A value of the thickness of a film with (110) faces is sought for which CoSi (CsCl type) has a net spin moment per atom of 0.22 μB, within 0.01 μB. The net spin moment per atom is calculated with PBE using VASP 6.6.1. Calculations are available only at the settings 5.9, 9.8, 13.8 and 17.7 Å.

Starting at 5.9 Å, the calculation yields 0.01 μB. At the outermost setting used in the first run, the value came out too low, which leaves only the settings on one side. Of these, 9.8 Å is taken next and gives 0.22 μB. The target of 0.22 μB is thus reached within the tolerance, and the search ends here.